### Finding the biaxial strain in the (001) plane that gives AlGaIn2N4 (I-4) the density we want

We run VASP 6.6.1 with PBEsol on AlGaIn2N4 (I-4) and change the biaxial strain in the (001) plane until the density lands on 6.005 g/cm³, within 0.009 g/cm³. The runs are limited to -1.5, 0, +1.5 and +3 %, and nothing in between.

Running first at 0 %, we get 6.111 g/cm³.

Right now we are too high. Here the physics helps: stretching a crystal usually lowers its density. That points us to +3 %, which gives 6.000 g/cm³.

Close enough: the result sits within the tolerance, so the search ends here.

Interpolating between our runs, exactly 6.005 g/cm³ lies at about +2.86 %.